The question is which biaxial strain in the (0001) plane gives Be3CS (P3m1) a volume per atom of 9.591 Å³, to within 0.040 Å³. I answered it with PBE+D3(BJ) calculations in VASP. Runs are only available at -3.6, -2.4, -1.2 and 0 %.

At 0 % the result is 10.146 Å³.

Since stretching a crystal usually gives it more volume and the value so far is too high, -1.2 % is the next setting to try. It gives 9.872 Å³.

A straight line through the last two runs reaches the target at about -2.4 %. The nearest available setting is -2.4 %, which gives 9.590 Å³.

9.590 Å³ at -2.4 % is close enough to 9.591 Å³. That took three runs.

Full list of runs, in the order in which they were done:

| strain (%) | volume per atom (Å³) |
|---|---|
| 0 | 10.146 |
| -1.2 | 9.872 |
| -2.4 | 9.590 |